**Lattice parameter b of Co3PdPt2O6 (C2/m) as a function of pressure**

We look for the pressure at which Co3PdPt2O6 (C2/m) has a lattice parameter b of 8.324 Å. A deviation of up to 0.010 Å is accepted. Each run is a PBEsol calculation with VASP. Only the settings 0, 4, 8 and 16 GPa are available for runs.

We start at 0 GPa. The result is 8.434 Å.
So far the result is too high. From physics, pressure usually shortens the lattice parameters. The next setting is chosen on the side this points to. 8 GPa gives 8.329 Å.
That is within the tolerance of the target. The search ends here.